My aim was to find the shear strain between [11-20] and [0001] for which the mean nearest-neighbour distance of La7Ni3 (P6_3mc) comes to 2.806 Å with an accuracy of 0.001 Å. I did this with PBEsol in VASP. Runs were possible only at 0, +1.5, +3 and +4.5 %, so I had to choose from these values.

The first calculation was at 0 %, and the result was 2.821 Å. I began with the extreme setting, but the value it gave was too high. All remaining settings lay on one side of it. With +1.5 % I obtained 2.813 Å. I drew a straight line through my last two results, which crosses the target near +2.8 %. The nearest setting available was +3 %, giving 2.806 Å. The result is within the tolerance, which ended the search after three runs.